We calculate the band gap of 8 crystals of space group P3_221 one by one with PBEsol in the unnamed plane-wave code until one lands within 0.070 eV of 2.238 eV. The following table gives the mean atomic mass of every candidate.

| candidate | mean atomic mass (u) |
|---|---|
| HgSe | 139.8 |
| SiSe2 | 62.0 |
| SiS2 | 30.7 |
| HgS | 116.3 |
| HgTe | 164.1 |
| SnO2 | 50.2 |
| SiO2 | 20.0 |
| HgO | 108.3 |

The choice draws on earlier results for crystals of space group P3_221: where the mean atomic mass is higher, the band gap is mostly smaller.

The search begins with HgO. Its band gap comes out at 1.424 eV. The value undershoots, so we select SiSe2, whose mean atomic mass of 62.0 u is lower. This gives 1.428 eV. The result falls short of the target. We move to a lower mean atomic mass and take SiS2 (30.7 u), which yields 2.228 eV. This crystal fits the target of 2.238 eV, and the search stops here.